Searching crystals that contain tellurium for a given mean nearest-neighbour distance

Which of 8 crystals that contain tellurium has a mean nearest-neighbour distance of 1.67 Å, within 0.02 Å? The mean nearest-neighbour distance is calculated with HSE06 in the unnamed plane-wave code, one candidate at a time.

The following table gives the known mean atomic mass of every candidate.

```
candidate        structure  mean atomic mass (u)
CdTe           zinc blende                   120
Mg2Cd3Te5            I-4m2                   102
Al2HgTe4             P-42m                   109
Y2AsTe                R-3m                    95
AgTeCN                 R3m                    65
AlGaCu2Te2Se2           C2                    80
Pb2TeSe               Pmmm                   155
GaAgHg2Te4           I-42m                   136
```

Among crystals that contain tellurium, earlier results show a common trend: the higher the mean atomic mass, the larger the mean nearest-neighbour distance, in most cases. This trend directs the search.

The first candidate is AlGaCu2Te2Se2. Its mean nearest-neighbour distance comes out as 2.48 Å. The value is too high. Moving to a lower mean atomic mass, we calculate AgTeCN, whose mean atomic mass is 65 u, and obtain 1.66 Å. This matches the target of 1.67 Å within the tolerance. The crystal sought has been found.